The goal is a Fermi velocity of 11.5 ×10⁵ m/s, within 0.3 ×10⁵ m/s. There are 15 crystals that contain antimony to choose from, and each is calculated with LDA in GPAW only when needed. Before these calculations, the structures had been relaxed with another method, r2SCAN.

For every candidate, the mean atomic mass is already available:

| candidate | mean atomic mass (u) |
|---|---|
| InBSb2 (P3m1) | 92 |
| InBSbAs (Pmm2) | 81 |
| MnAlSbS (R3m) | 59 |
| GaSb (P4/mmm) | 96 |
| PtSb (rock salt) | 158 |
| AgSbTeSe (R3m) | 109 |
| In2SbN (P-4m2) | 91 |
| InSb (I-4m2) | 118 |
| InAlSb2 (C222) | 96 |
| InSb (C2/m) | 118 |
| InAuSb2 (P3m1) | 139 |
| PtSb (zinc blende) | 158 |
| In2SbN (R3m) | 91 |
| GaInSb2 (C222) | 107 |
| Ag3Sb (Pmm2) | 111 |

In earlier results for crystals that contain antimony, crystals with a higher mean atomic mass mostly show a higher Fermi velocity. That is the rule used here to select candidates.

The first candidate is GaSb, with a Fermi velocity of 9.7 ×10⁵ m/s.

Since the result is too low, we pick a crystal with a higher mean atomic mass, namely AgSbTeSe (109 u), and get 5.3 ×10⁵ m/s.

Moving to AgSbTeSe took the value away from the target. Since mean atomic mass does not tell the whole story, the search continues. With the value below the target, PtSb (rock salt) is chosen for its higher mean atomic mass of 158 u. It yields 11.3 ×10⁵ m/s.

That is within the tolerance, so this crystal is the answer, found after three runs.